Calculations with PET-OMAD-S in UPET were used to find the share of Pd replaced by Pt that brings the formation energy of Pd2Ge (P-62m) to −0.44 eV/atom within 0.01 eV/atom. The computed settings are restricted to 0, 16.7, 66.7, 83.3 and 100 %.

The initial calculation at 83.3 % yields −0.41 eV/atom. As the value is above the target and its dependence on the setting is not yet known, a further run was made at 16.7 %, yielding −0.55 eV/atom.

The last two results, connected by a straight line, meet the target at about 69 %. At 66.7 %, the closest available setting, the result is −0.44 eV/atom. The deviation from the target of −0.44 eV/atom is within the tolerance, and the search ends after three runs.

The runs described above are listed below in the order in which they were performed.

```
share replaced (%)  formation energy (eV/atom)
83.3                                     −0.41
16.7                                     −0.55
66.7                                     −0.44
```